# Finding a suitable Fermi velocity among crystals of the WC type that contain cobalt

This page records a search among 10 crystals of the WC type that contain cobalt for a Fermi velocity of 2.464 ×10⁵ m/s (tolerance 0.040 ×10⁵ m/s). Each candidate was calculated individually with PBE as implemented in FLEUR. The geometries were taken from an earlier relaxation performed with PBEsol.

For every candidate, the mean atomic mass is known beforehand and given below.

| candidate | mean atomic mass (u) |
|---|---|
| CoPt | 127.01 |
| CoRh | 80.92 |
| TiCo | 53.40 |
| CoW | 121.39 |
| MnCo | 56.94 |
| MgCo | 41.62 |
| FeCo | 57.39 |
| CdCo | 85.67 |
| ZnCo | 62.16 |
| CoPd | 82.68 |

Earlier results for crystals of the WC type that contain cobalt show that those with a higher mean atomic mass mostly have a higher Fermi velocity. This tendency guides the choice of the next candidate.

For CoRh, the first candidate, the calculated Fermi velocity is 3.458 ×10⁵ m/s. As the result exceeds the target, the search moves to a lower mean atomic mass. The next candidate, MgCo (41.62 u), yields 2.471 ×10⁵ m/s. The result falls within the tolerance, so this crystal is the one that was looked for, and the search ends after two runs.